## Locating a chosen bulk modulus within crystals of space group P3m1

Among 12 crystals of space group P3m1, I searched for one whose bulk modulus equals 163.59 GPa to within 10.00 GPa, using MACE-MPA-0 calculations in MACE 0.3.16, one candidate at a time. The table below gives the mean nearest-neighbour distance of every candidate, taken from earlier calculations.

| candidate | mean nearest-neighbour distance (Å) |
|---|---|
| Al2Ga6As7P | 2.465 |
| AlWMoC | 2.324 |
| Al2GaP2N | 2.142 |
| Sc2AlGaN4 | 1.986 |
| MgZn2Te3 | 2.717 |
| CoCuPd | 2.563 |
| MgMnCdO3 | 2.069 |
| TiMo3CN3 | 2.153 |
| Zn2Cd4Se5S | 2.567 |
| MgCdHg8Se10 | 2.699 |
| MnWAsP | 2.359 |
| ZrTiMo4N6 | 2.183 |

In earlier results for crystals of space group P3m1, the ones whose mean nearest-neighbour distance is larger mostly have a bulk modulus that is lower. This trend, which I apply only within crystals of space group P3m1, guided the choice. The first candidate is Zn2Cd4Se5S, whose bulk modulus comes out as 46.07 GPa. Because this is too low, I picked AlWMoC next, with a smaller mean nearest-neighbour distance (2.324 Å). The calculation yields 213.65 GPa. Drawing a straight line through the two most recent results gives a mean nearest-neighbour distance of roughly 2.397 Å. I therefore calculated MnWAsP (2.359 Å), the nearest candidate left, and obtained 171.13 GPa. With this result, the crystal meets the target value 163.59 GPa, and no further candidates were needed.